We want to find the share of Te replaced by Se at which NaSc2AgTe4 (P4/mmm) attains a volume per atom of 24.0 Å³, to within 0.3 Å³. This is done with a series of calculations using PET-MAD-S 1.6 in UPET. A run is possible at each of 0, 25, 50, 75 and 100 %, and these are the only settings we can use.

At 100 %, the initial run gives a value of 21.5 Å³.

With the first setting at the end of the range giving a value that is too low, there is only one direction left in which to look. The search therefore continues with 50 %, which yields 24.2 Å³. This meets the target of 24.0 Å³ within the tolerance, and so the search is finished.